# Search over strain along [110] under uniaxial stress for a wanted maximum atomic spin moment of Fe3Pt (Cu3Au type)

For Fe3Pt (Cu3Au type), the strain along [110] under uniaxial stress was sought at which the maximum atomic spin moment equalled 2.737 μB to within 0.005 μB. The runs used PBEsol in Quantum ESPRESSO 7.5. Calculations could be carried out only at 0, +1.5, +3 and +4.5 %.

The first run, at 0 %, gave 2.688 μB. A value that was too low came from the first run, which had used the setting at the end of the range. The search therefore continued with +3 % on the only side left, and this run gave 2.740 μB. The result lay close enough to the target of 2.737 μB, so the search stopped here.